# Adjusting strain along [11-20] under uniaxial stress to reach a given band gap in TiSn3S8 (R-3m)

This search finds the strain along [11-20] under uniaxial stress for which TiSn3S8 (R-3m) reaches a band gap of 1.184 eV, with a tolerance of 0.006 eV. Runs use HSE06 in VASP. Geometries come from an earlier relaxation with PBEsol. The available settings are limited to 0, +1, +2 and +3 %. No other values can be run.

Starting at 0 % gives 1.294 eV. The first run already used a setting at the end of the range, and its value came out too high. That leaves only the settings on one side of it, so the next run uses +2 %. It gives 1.226 eV. A straight line through the last two runs reaches the target near +3.2 %. The nearest available setting, +3 %, gives 1.181 eV. With this result inside the tolerance, the search ends. It took three runs.

The table below lists all runs described above, in the order in which they were made.

| strain (%) | band gap (eV) |
|---|---|
| 0 | 1.294 |
| 2 | 1.226 |
| 3 | 1.181 |